The question is which biaxial strain in the (0001) plane gives AgOsS3 (R3c) an in-plane stress of 1.0 GPa, within 0.2 GPa. It was answered by calculations with PBE in VASP 6.6.1. Calculations are available only at the following settings: -2, -1, +1 and +2 %.

The search begins at −1 %, which gives −1.2 GPa. The value so far is too low. Since more stretching needs more tensile stress, the next setting to try is +2 %, which gives 2.1 GPa. A straight-line estimate through the last two runs lands at about +1.0 %. Since +1 % is the nearest available setting, that was run next, giving 1.0 GPa. The run at +1 % gives 1.0 GPa, which lies within tolerance of the target, so the search stops after three runs.